This search looks for the pressure that brings the minimum direct gap of CsPbI2Br (P4/mmm) to 0.87 eV, within 0.03 eV, using PBEsol in VASP 6.6.1. We can run at 0, 1, 2 and 4 GPa, nothing in between.

At 1 GPa the result is 1.02 eV. The value is above the target. A single run says nothing about direction, so 2 GPa is tried as well and gives 0.86 eV. This is within the tolerance, so the search ends.